Finding the biaxial strain in the (001) plane at which the band gap of MgSiAs2 (I-42d) is 1.97 eV, within 0.03 eV, took several HSE06 calculations in the unnamed code, which I describe below. The settings open to us are -3, -1.5, 0, +1.5 and +3 %, and no other values can be run.

At 0 %, the first calculation came out at 1.81 eV.
Since the result was too low and one point alone gives no direction, I added a run at -3 %, which came out at 2.13 eV.
On a straight line through the previous two points the target falls at about -1.5 %. Taking the nearest setting, -1.5 %, gave 1.96 eV.
Since this lies within the tolerance, the search was complete after three runs.